Looking through films that contain cobalt for a suitable density of states near the Fermi level

The question here is which of 8 films that contain cobalt has a density of states near the Fermi level of 1.4 states/eV per atom, within 0.1 states/eV per atom. The density of states near the Fermi level is calculated one candidate at a time with PBE in VASP.

For each candidate, the mean nearest-neighbour distance has been calculated before, and the values are given in the table below.

| candidate | crystal structure | film | mean nearest-neighbour distance (Å) |
|---|---|---|---|
| Co2Pd(10-10) | CdI2 type | 9.1 Å | 2.435 |
| Ti2CoNiSi2(100) | Pmn2_1 | 3.7 Å | 2.333 |
| CoNiPt(100) | Imm2 | 4.0 Å | 2.439 |
| CoPdSeO(11-20) | R3m | 7.9 Å | 2.029 |
| CoNiSiGe(001) | P2_1/m | 17.8 Å | 2.297 |
| MnCoNiPd(110) | Pmm2 | 4.3 Å | 2.444 |
| VAlCoCu(110) | P4mm | 3.9 Å | 2.355 |
| CoRu(001) | P2/m | 19.1 Å | 2.526 |

The choice of candidates was guided by a trend seen in earlier results for films that contain cobalt: those with a larger mean nearest-neighbour distance mostly have a higher density of states near the Fermi level.

For the first candidate, CoNiSiGe(001), the calculated density of states near the Fermi level is 0.6 states/eV per atom. The value is too low. The next choice is therefore CoRu(001), which has a larger mean nearest-neighbour distance of 2.526 Å, and its result is 1.5 states/eV per atom. This is within the tolerance of the target, so this crystal is the one that was looked for.